### Searching among crystals of two elements for a wanted elastic constant C12

Among 8 crystals of two elements, one with an elastic constant C12 of 265.2 GPa is wanted. Results within 6.0 GPa count as a match. The elastic constant C12 comes from CHGNet 0.3.0 calculations in the chgnet package, done for one candidate after another.

We begin with known values. The following table gives the volume per atom of each candidate from earlier calculations.

```json
[
  {"candidate": "WN (WC type)", "volume per atom (Å³)": 10.402},
  {"candidate": "TaAu (P4/mmm)", "volume per atom (Å³)": 17.702},
  {"candidate": "NbN (rock salt)", "volume per atom (Å³)": 11.023},
  {"candidate": "PtSn2 (fluorite)", "volume per atom (Å³)": 23.069},
  {"candidate": "LuZn (CsCl type)", "volume per atom (Å³)": 21.472},
  {"candidate": "LuMg (CsCl type)", "volume per atom (Å³)": 25.966},
  {"candidate": "GaN (wurtzite)", "volume per atom (Å³)": 11.674},
  {"candidate": "ZnS (zinc blende)", "volume per atom (Å³)": 20.211}
]
```

Earlier results for crystals of two elements show a trend. Those with a larger volume per atom mostly have a lower elastic constant C12. We use this to guide the choice. The first candidate is LuZn. Its elastic constant C12 comes out as 54.4 GPa. The value lies below the target. A crystal with a smaller volume per atom is therefore next. This is WN, at 10.402 Å³. The result is 265.2 GPa. The target of 265.2 GPa is met within the tolerance. The search over crystals took two runs.